We look for the biaxial strain in the (0001) plane at which NbN (NiAs type) has an electron mean free path at 300 K of 12.05 nm. A deviation of up to 0.30 nm is accepted. Each run is a PBEsol calculation with the unnamed code. Only the settings -2.4, -1.2, 0, +1.2 and +2.4 % are available for runs.

The first run, at 0 %, gives 15.46 nm. This is too high. One run does not show which way to go, so we try -2.4 % next. It gives 17.38 nm. Wrong direction. A run at +1.2 %, on the other side, gives 14.28 nm. A straight line through the last two runs reaches the target at about +3.8 %. The nearest available setting is +2.4 %, which gives 12.25 nm. This value is close enough to the target of 12.05 nm. The search took four runs.